The search concerns Cs4SnS4 (P-43m) and asks which share of S replaced by Te brings its volume per atom to 46.894 Å³, within 0.700 Å³. The answer is obtained from PBEsol calculations in VASP 6.6.1. Calculations are available only at 0, 25, 50, 75 and 100 %.

Starting at 100 %, the calculation gives 48.873 Å³. A value that is too high at the very edge of the range leaves only one direction open. Accordingly, 50 % is tried next, with a result of 42.898 Å³. A straight line through the two most recent results suggests the target near 83 %. The closest available setting is at 75 %, and there the value is 45.570 Å³. Between the neighbouring settings 75 % and 100 % the result passes through 46.894 Å³, but neither setting gives a value within the tolerance. The closest result, 45.570 Å³, belongs to 75 %. A linear estimate places the target at about 85 %.